It is to be found which of 8 crystals of space group P-4m2 reaches a maximum zone-centre phonon frequency without LO shift of 705.8 cm⁻¹ to within 20.0 cm⁻¹. For this, PBE calculations in CP2K 2026.2 are run on one candidate at a time.

Values of mean nearest-neighbour distance from earlier calculations are given below for each candidate.

```
candidate  mean nearest-neighbour distance (Å)
SiGe2C                                   2.176
KAgPbN2                                  2.524
CuInS2                                   2.382
TaSiGe2                                  2.476
CdHgS2                                   2.582
YTaO4                                    2.097
In2SbAs                                  2.758
MoSiC2                                   1.948
```

Earlier results for crystals of space group P-4m2 show that those with a larger mean nearest-neighbour distance mostly have a lower maximum zone-centre phonon frequency without LO shift. This trend is used to guide the choice of candidates.

A first calculation was made for KAgPbN2, giving 260.1 cm⁻¹. To bring the result up, a candidate with a smaller mean nearest-neighbour distance is needed. The next calculation is for MoSiC2, with a mean nearest-neighbour distance of 1.948 Å, and gives 695.9 cm⁻¹. The target of 705.8 cm⁻¹ is met by this crystal, so the search is ended here.